The question here is which of 14 crystals of three elements reaches a minimum direct gap of 2.1 eV, give or take 0.2 eV. We calculated the minimum direct gap one candidate at a time, using G0W0@PBE in VASP. The geometries were relaxed first, using PBEsol, and then kept fixed for these calculations.

We already have the mean atomic mass for all candidates. It is given in the following table.

```
candidate              mean atomic mass (u)
Ga3AlAs4 (Cm)                         66.98
Sc2AlN3 (I-4m2)                       26.49
GaAgO2 (P6_3/mmc)                     52.40
MgSiN2 (R3m)                          20.10
Ga4As3P (Pmm2)                        66.83
MgSnN2 (R-3m)                         42.76
TiPtSi (half-Heusler)                 90.34
Al3SbP2 (I-4m2)                       44.11
Na3LiS4 (P-3m1)                       25.52
ZrSiO4 (I-4m2)                        30.55
ZrSiO4 (I4_1/a)                       30.55
YOF (R-3m)                            41.30
ScInN2 (I-42d)                        46.95
Bi2SeO2 (I4/mmm)                     105.79
```

Earlier results for crystals of three elements show that those with a higher mean atomic mass mostly have a smaller minimum direct gap. We used this to guide which candidate to try.

First we calculated ZrSiO4 (I-4m2): 5.5 eV. The result is too high. TiPtSi, with a mean atomic mass of 90.34 u, is a candidate with a higher mean atomic mass, and it gives 2.4 eV. The linear estimate from the last two results is a mean atomic mass of about 96.13 u. We chose Bi2SeO2, the nearest of those left at 105.79 u, and got 2.1 eV. Since this is within the tolerance of the target, we can stop here.